### Dependence of the volume per atom of VGaC2 (P3m1) on biaxial strain in the (0001) plane

This section finds the biaxial strain in the (0001) plane giving VGaC2 (P3m1) a volume per atom of 12.07 Å³, within 0.02 Å³, using PET-MAD-S 1.6 calculations in UPET 0.3.1. The data set contains runs at 0, +1.2, +2.4 and +3.6 % and at no other settings.

A first calculation at +2.4 % gives 12.20 Å³. 0 % is chosen next. The value so far is too high, and stretching a crystal usually gives it more volume. The run with 0 % gives 11.94 Å³. From the last two points, a straight line predicts the target at about +1.2 %. Running at +1.2 %, the nearest available value, gives 12.06 Å³. The result matches 12.07 Å³ within the tolerance. The search ends after three runs.